**Matching a required product of resistivity and mean free path within crystals that contain iron**

Among 11 crystals that contain iron, the aim is to find one whose product of resistivity and mean free path equals 7.5 ×10⁻¹⁶ Ω m² to within 0.2 ×10⁻¹⁶ Ω m². Candidates are calculated one after another with PBEsol in Quantum ESPRESSO. The following table reports the volume per atom of each candidate from earlier calculations.

```
candidate   structure  volume per atom (Å³)
FeNi          WC type                 10.74
NbFe        CsCl type                 13.91
CrFe        CsCl type                 10.85
YFe2Si2        I4/mmm                 14.46
FePd          WC type                 13.28
NbFe3           Fm-3m                 12.32
Fe3Si      Cu3Au type                 10.94
FeCo          WC type                  9.81
Nb3Fe           Fm-3m                 15.43
FeCo        CsCl type                 10.98
ZrFe2Si2       I4/mmm                 13.40
```

Within crystals that contain iron, earlier results link a larger volume per atom to a larger product of resistivity and mean free path in most cases. The candidates are chosen accordingly. For FeCo (WC type), the first candidate, the calculation gives 4.2 ×10⁻¹⁶ Ω m². To raise the value, the next candidate is NbFe3, with a larger volume per atom of 12.32 Å³. Its result is 15.5 ×10⁻¹⁶ Ω m². The last two results, joined by a straight line, point to a volume per atom of about 10.54 Å³. FeNi, with 10.74 Å³, is the closest remaining candidate and gives 7.1 ×10⁻¹⁶ Ω m². A linear estimate from the last two results puts the target near a volume per atom of 10.82 Å³. The nearest remaining candidate is CrFe (10.85 Å³), which yields 5.0 ×10⁻¹⁶ Ω m². The value for CrFe departs from the expected trend and moves away from the target. This shows that the volume per atom is not the sole influence. The search continues. Because the result is too low, FeCo (CsCl type) is calculated next. Its volume per atom of 10.98 Å³ is larger, and it yields 7.4 ×10⁻¹⁶ Ω m². This crystal fulfils the condition, which concludes the search.